Here we search for the biaxial strain in the (100) plane at which the maximum zone-centre vibration frequency of MnAlFe2 (Heusler) equals 403.73 cm⁻¹ to within 0.80 cm⁻¹, using PBEsol in the unnamed code. The workflow supports runs at -0.75, 0, +0.75 and +1.5 % and at no other settings.

The first run, at -0.75 %, gives 416.43 cm⁻¹.

A first run at the outermost setting gave a value that was too high. The only way to go from there is toward the other end, so we tried +0.75 % next and got 401.62 cm⁻¹.

Since the target falls between the runs at -0.75 % and +0.75 %, the next run is at 0 %, in between. That gives 403.68 cm⁻¹.

That is inside the tolerance for a target of 403.73 cm⁻¹, so we stop after three runs.

An interpolation between the runs suggests that exactly 403.73 cm⁻¹ corresponds to about -0.003 %.